Which thickness of a film with (010) faces gives TiNbAl6 (C2/m) a mean nearest-neighbour distance of 2.6312 Å, within 0.0020 Å? Runs with PET-OMAD-S in UPET settle it. Runs are possible only at the following settings: 3.8, 5.8, 7.7 and 9.6 Å.

The first run, at 7.7 Å, gives 2.6746 Å. Too high. One point gives no direction, so the next run is at 9.6 Å, with 2.6800 Å. That step made things worse. At 3.8 Å, on the opposite side, the result is 2.6313 Å. This is within the tolerance of the target, so the search ends.